The aim is to find the share of P replaced by As giving ZrP2S6 (P4_2/m) a mean nearest-neighbour distance of 2.105 Å, accurate to 0.006 Å. Each run is an r2SCAN calculation in the unnamed code. Any answer must be taken from the settings that can actually be run, which are 0, 25, 50, 75 and 100 %.

At 100 %, the first value obtained is 2.197 Å. The first run used the setting at one end of the range, and its value came out too high. That leaves only the settings on one side, so 75 % is tried next. It gives 2.165 Å. On a straight line through the two most recent points, the target would be met at about 28 %. The closest available setting, 25 %, gives 2.108 Å. The result lies within the tolerance, which ends the search after three runs.